Minimum direct gap of In2SeS (Pm) as a function of biaxial strain in the (001) plane, and where it meets the target

For In2SeS (Pm), the aim is to find the biaxial strain in the (001) plane at which the minimum direct gap becomes 0.91 eV, within 0.03 eV. This was done with PBE+D3(BJ), using GPAW 26.7.0. I should say that runs are possible at -2.4, -1.2, 0 and +1.2 % and at nothing in between.

The first run, at 0 %, gave 0.48 eV. This is below the target, but a single run doesn't show which way to move. A second run at +1.2 % gave 0.26 eV. The linear estimate from the two latest runs is about −2.3 %. At −2.4 %, the nearest setting available, the result was 0.92 eV. That meets the target within the tolerance, so there was no need to go further. In all, the search used three runs.